For GaAs (zinc blende), the thickness of a film with (110) faces is varied until the ionisation energy comes to 5.274 eV, within 0.009 eV. The calculations use HSE06@PBE in GPAW 26.7.0. Structure relaxation was done separately, with PBEsol, before these calculations. Only the settings 4, 10, 16 and 22 Å are available for runs.

At 22 Å, the result is 5.238 eV.

Too low at the extreme setting, so the next run moves inward. At 10 Å the result is 5.270 eV. That meets the target of 5.274 eV. Search complete.